The question is at which biaxial strain in the (001) plane the volume per atom of GaIn2As3 (I-4m2) equals 27.067 Å³, to within 0.040 Å³. It is answered by PBE+D4 calculations carried out in CP2K 2026.2. Runs are available only at the following settings: -1.2, 0, +1.2 and +2.4 %.

The first run is made at +2.4 % and gives 27.312 Å³. The current result is too high. It is known that stretching a crystal usually gives it more volume. Accordingly, 0 % is chosen next. Result: 26.759 Å³. The last two results, joined by a straight line, put the target near +1.3 %. The run is made at +1.2 %, the closest available setting, and gives 27.046 Å³. The tolerance is met. No further runs are made.